**Finding the right density among crystals of space group P4/mmm**

This section looks for a crystal among 12 crystals of space group P4/mmm whose density is 7.24 g/cm³, give or take 0.30 g/cm³. Candidates are calculated one by one with PBEsol in the unnamed code.

Each candidate's mean atomic mass is known in advance, as the following table shows.

\begin{tabular}{lr}
\hline
candidate & mean atomic mass (u) \\
\hline
NbWMo2 & 117.2 \\
CsFeBr4 & 84.7 \\
CuGeTe2 & 97.8 \\
Ta2NbRu3 & 126.3 \\
Ti2AlCu & 46.6 \\
Sr2LiReO6 & 46.4 \\
Ba2MnFeO6 & 48.1 \\
InNiAu2 & 141.9 \\
La2TiBiO6 & 63.1 \\
CdPbTe2 & 143.7 \\
YScN2 & 40.5 \\
K2TaSbO6 & 47.7 \\
\hline
\end{tabular}

Earlier results for crystals of space group P4/mmm show that those with a higher mean atomic mass mostly have a higher density, which helps guide the choice here. Starting with Ti2AlCu, the calculation gives 5.28 g/cm³. That is too low, so we turn to a crystal with a higher mean atomic mass: CsFeBr4, whose mean atomic mass is 84.7 u. It gives 4.08 g/cm³. Against the rule of thumb, the result for CsFeBr4 moved away from the target, so the mean atomic mass is clearly not all that counts. The search continues. Since the result is below the target, the next candidate should have a higher mean atomic mass. We pick Ta2NbRu3 (126.3 u), which gives 13.46 g/cm³. From a linear estimate based on the last two results, the target lies at a mean atomic mass of about 98.7 u. Among those left, CuGeTe2 is nearest (97.8 u) and gives 7.26 g/cm³. This crystal fits the target of 7.24 g/cm³, which ends the search.